The question here is at which biaxial strain in the (0001) plane the density of GaBP2 (P3m1) reaches 3.72 g/cm³, within 0.01 g/cm³. I answer it with calculations using PBEsol in VASP. The setup allows runs at 0, +1.2, +2.4 and +3.6 %, with no settings in between or beyond these.

At 0 % the result is 3.80 g/cm³. So far the result is too high. It is known that stretching a crystal usually lowers its density. That points to +1.2 % as the next setting, and it gives 3.72 g/cm³. This lies within the tolerance of the target, so the search ends here.